Target: a density of states near the Fermi level of 1.340 states/eV per atom ± 0.007 states/eV per atom for Nb3Si (Pm-3n), by adjusting the strain along [001] under uniaxial stress. Calculations: PBEsol, FLEUR MaX-R8.1. The geometries used here were relaxed with r2SCAN in a separate step. Only the settings 0, +0.8, +1.6 and +2.4 % are available for runs.

At 0 %, the calculation gives 1.356 states/eV per atom. +1.6 % is tried next and gives 1.270 states/eV per atom. It was the only direction left, because the first run used an extreme setting and its value was too high. With the target between 0 % and +1.6 %, +0.8 % is the next setting. The result is 1.338 states/eV per atom. The result lies within the tolerance, and the search ends after three runs. An interpolation between the runs puts the exact value of 1.340 states/eV per atom at about +0.711 %.